**Minimum direct gap across crystals that contain tellurium: progress toward a match**

The question for this part of the work was which of 9 crystals that contain tellurium reaches a minimum direct gap of 0.378 eV, within 0.020 eV. We answered it with HSE03 calculations in VASP, one candidate after another. Structural relaxation had already been carried out with PBE+D3(BJ) before these values were calculated. The table below gives the mean atomic mass of each candidate, which was known before the search began.

```
candidate	mean atomic mass (u)
Ga3InTeSe3 (P3m1)	86.1
Sb2Te3 (Pnma)	125.3
AlSbTeSe2 (R3m)	86.9
BiSbTeSe2 (R3m)	123.3
BiSbTe3 (P2_1/m)	142.7
GaIn3Te2Se2 (P3m1)	103.4
Sb2TeSe2 (R-3m)	105.8
VReTeS3 (Pmn2_1)	76.8
Ga2TeSe (R3m)	86.5
```

Since earlier work on crystals that contain tellurium found that a higher mean atomic mass usually accompanies a smaller minimum direct gap, the candidates were chosen with this in mind. For GaIn3Te2Se2, the first candidate, the minimum direct gap turned out to be 0.667 eV. The result was too high. We therefore chose a candidate with a higher mean atomic mass, Sb2Te3 with 125.3 u, and obtained 0.618 eV. This is too high, so we turned next to a crystal with a higher mean atomic mass, namely BiSbTe3, whose mean atomic mass is 142.7 u. It gave 0.365 eV. With this result the sought crystal had been found, and no further candidates were examined.